A volume per atom of 20.7 Å³, within 0.3 Å³, is the target of this search among 10 crystals of three elements. For each candidate, the volume per atom is obtained from a separate r2SCAN+D3(BJ) calculation in the unnamed code.

Known values of the mean atomic mass for the candidates are collected in the table below.

```
candidate,mean atomic mass (u)
SrOs4Sb12 (Im-3),136
Sn2SeS3 (P-3m1),69
WTeS (R3m),114
WSeS (P6_3mc),98
ScAuF4 (Cmmm),53
CuSnO2 (P4mm),54
NbMo3Se8 (Pmm2),84
AlGaTe2 (P3m1),88
LaLuO3 (P-6m2),72
CdCN2 (R-3m),38
```

Among crystals of three elements, earlier results show that the volume per atom is mostly larger where the mean atomic mass is higher. The candidates are chosen with this in mind.

The search starts with AlGaTe2, which gives 30.8 Å³.

The last result exceeds the target. A candidate with a lower mean atomic mass is therefore calculated: CdCN2 (38 u), which yields 13.1 Å³.

A linear estimate from the last two results places the target near a mean atomic mass of 59 u. The closest remaining candidate is CuSnO2, at 54 u, which yields 16.0 Å³.

From the last two results, a linear estimate points to a mean atomic mass of roughly 80 u. Among those left, NbMo3Se8 is closest with 84 u. It returns 20.8 Å³.

With this result inside the tolerance, the crystal is identified as the one sought, after four runs.